At which biaxial strain in the (001) plane does the strain normal to the plane of Ba2SrTi3O9 (Amm2) come to 1.51 %, within 0.10 %? Calculations with MACE-MPA-0+D3(BJ) in MACE are used to answer this. Results can be obtained for -2.4, -1.2, +1.2 and +2.4 %, and for no setting in between or beyond.

At +2.4 %, the first calculation gives -1.13 %.
The value so far is too low. Since a crystal that is stretched in a plane usually gets thinner across it, the next setting is +1.2 %, which gives -0.60 %.
A linear estimate based on the last two runs gives roughly -3.6 %. The next run uses -2.4 %, nearest to that, and yields 1.47 %.
The value falls inside the tolerance, which ends the search.